The question addressed here is at which share of Ge replaced by Zn the net spin moment per atom of Ni3Ge (Cu3Au type) comes to 0.291 μB within 0.010 μB. Calculations with PBEsol in VASP 6.6.1 provide the answer. Calculations are available only at the settings 25, 50, 75 and 100 %.

At 50 %, the initial run gives 0.179 μB. As the value falls short of the target and the direction of change is not yet known, a further run at 75 % is made. It yields 0.259 μB. The last step did not go far enough, so 100 % follows, with a result of 0.297 μB. This satisfies the tolerance, which concludes the search. The runs, interpolated, indicate that 0.291 μB is met exactly at about 96.1 %.